At which biaxial strain in the (100) plane does the in-plane stress of Ta4Co7Cu (C2/m) reach -3.76 GPa, within 0.40 GPa? This is answered here by calculations with MACE-MPA-0 in MACE. Keep in mind that runs exist only for -1, -0.5, +0.5 and +1 %, so the answer must be one of these settings.

Run one is made at +0.5 %. It gives 1.75 GPa.

The value so far is too high. Since more stretching needs more tensile stress, the next setting to try is -0.5 %, which gives -1.82 GPa.

A linear estimate from the last two results puts the target near -1.04 %. We run the closest available setting, -1 %, and obtain -3.74 GPa.

The value is within the tolerance, which completes the search after three runs.

The following table gathers the runs from the text above, kept in the order in which they were done.

```
strain (%)  in-plane stress (GPa)
0.5                          1.75
-0.5                        -1.82
-1                          -3.74
```